The question considered here is which of 15 crystals that contain sulfur has a mean nearest-neighbour distance of 2.28 Å, within 0.03 Å. The mean nearest-neighbour distance is calculated for one candidate at a time with LAK in VASP.

Each candidate is listed below with its mean atomic mass, a quantity already known:

| candidate | structure | mean atomic mass (u) |
|---|---|---|
| RuS2 | rutile | 55.06 |
| Sr2TeS | R-3m | 83.72 |
| Pb2SeS | Pmmm | 131.36 |
| Cs2Al2SO3 | R-3m | 49.98 |
| V2SiP2S2 | P-6m2 | 36.58 |
| SrSnS3 | cubic perovskite | 60.50 |
| Zn2SeS | P3m1 | 60.45 |
| NaLi2AgS2 | P-4m2 | 34.81 |
| KCSN | Pbcm | 24.29 |
| BaTiS3 | P3m1 | 56.28 |
| KScTeS | R3m | 60.93 |
| Li3VS4 | P-43m | 25.00 |
| HfSnS4 | Imma | 70.91 |
| ZnS | zinc blende | 48.72 |
| Mg3PbS4 | Pm-3m | 51.04 |

The choice follows a trend seen in earlier results for crystals that contain sulfur, in which a higher mean atomic mass mostly goes with a larger mean nearest-neighbour distance. SrSnS3 is calculated first and gives 2.72 Å. The value lies above the target. The search therefore turns to Li3VS4, whose mean atomic mass of 25.00 u is lower, and obtains 2.27 Å. Its value lies within the tolerance, and this crystal is accordingly the one that was sought. The search required two runs.